At which biaxial strain in the (001) plane does the band gap of CdMoTeO6 (P-42_1m) come to 4.522 eV? The answer is found by calculations with HSE06@PBE in GPAW. A deviation of up to 0.010 eV is accepted. The crystal structures were relaxed beforehand with rev-vdW-DF2. The available settings are limited to -4.5, -3, -1.5 and 0 %.

At −3 %, the first run gives 4.346 eV. Since the value is too low, the setting has to change. Which way to change it is unknown after one run. The run at −4.5 % gives 4.249 eV. The last two results define a straight line. This line meets the target at about −0.3 %. The next run uses the nearest setting, 0 %, and gives 4.517 eV. The result matches the target of 4.522 eV within the tolerance. No further runs are needed.